**Dependence of the volume per atom of CF4 (C2/c) on pressure**

At which pressure does CF4 (C2/c) reach a volume per atom of 9.170 Å³, within 0.100 Å³? This is determined by calculations with r2SCAN+D3(BJ) in the unnamed code. No runs are provided outside the set 0, 2, 4, 6 and 8 GPa.

The search starts at 0 GPa, which gives 12.641 Å³.

Value so far: too high. Physically, pressure lowers the volume per atom. The search therefore moves to 2 GPa, with the result 10.857 Å³.

From the last two points, a straight line predicts the target at about 3.9 GPa. Running at 4 GPa, the nearest available value, gives 10.083 Å³.

The last two runs, joined by a straight line, give an estimate of 6.4 GPa. At 6 GPa, the nearest setting available, the result is 9.581 Å³.

A linear estimate based on the last two runs gives 7.6 GPa. The closest available setting is 8 GPa. It yields 9.210 Å³.

That lies within the tolerance, so no further runs are made.